The task is to find the biaxial strain in the (0001) plane at which the density of Y2Sc2AlN5 (R3m) reaches 5.13 g/cm³, within 0.01 g/cm³. This is answered by calculations with PET-OMAD-S in UPET. Runs are possible at 0, +0.75, +1.5 and +2.25 %, and at no intermediate or other setting.

The search begins at +2.25 %, where the result is 4.96 g/cm³. The current value is too low. It is known that stretching a crystal usually lowers its density, so the search continues with +1.5 %, which yields 5.02 g/cm³.

A straight line through the last two runs reaches the target at about +0.12 %. The nearest available setting is 0 %, which gives 5.13 g/cm³. This is within the tolerance, and the search ends here.